It is to be determined at which biaxial strain in the (001) plane the density of HfTiTa2Si8 (Pm) is 7.56 g/cm³, with a tolerance of 0.01 g/cm³. r2SCAN calculations in GPAW 26.7.0 are used for this. The runs are limited to -3.6, -2.4, -1.2 and 0 %, and no other settings can be calculated.

A first run was made at 0 %, giving 7.46 g/cm³.

The result so far is too low. Given that stretching a crystal usually lowers its density, the appropriate next setting is -1.2 %, and the value obtained with it is 7.56 g/cm³.

The value is accepted, since it falls within the tolerance of the target. The search ends after two runs.